Goal of this workflow: a minimum direct gap of 7.321 eV (within 0.030 eV) for CaF2 (fluorite), reached by adjusting the biaxial strain in the (110) plane. Each run is an AM05 calculation in Elk. Structure relaxation was done in an earlier step, using HSE06. You can choose from -3, -1.5, 0, +1.5 and +3 %. Other settings cannot be run.

The first run, at 0 %, gives 7.579 eV. Too high so far. A second run at −1.5 % will show which direction to take, and it gives 7.612 eV. We reverse the direction of the search and run at +1.5 %. There the value is 7.425 eV. Going by a straight line through the two latest results, the target should be at roughly +3.2 %. So we take +3 %, the nearest available, and obtain 7.265 eV. The search ends without a match. The target 7.321 eV lies between the results for +1.5 % and +3 %, which are neighbouring settings, but neither result is within the tolerance. The closest is +3 %, with 7.265 eV. A straight line between the two results reaches the target at about +2.5 %.